VASP calculations with PBEsol guide the search. The target is a band gap of 1.19 eV for LaTa2AgO7 (I-4m2), within 0.01 eV. We vary the strain along [110] under uniaxial stress. Our data set gives results at -3, -2, -1 and 0 % only.

The search starts at 0 %, with a result of 1.15 eV. With the first run placed at the extreme end of the range and its result too low, the search could only move in one direction. -2 % was therefore tried next, giving 1.22 eV. The linear estimate from the last two runs is about -1.1 %. The nearest setting we can use is -1 %. The result is 1.19 eV. This is close enough. We end the search here.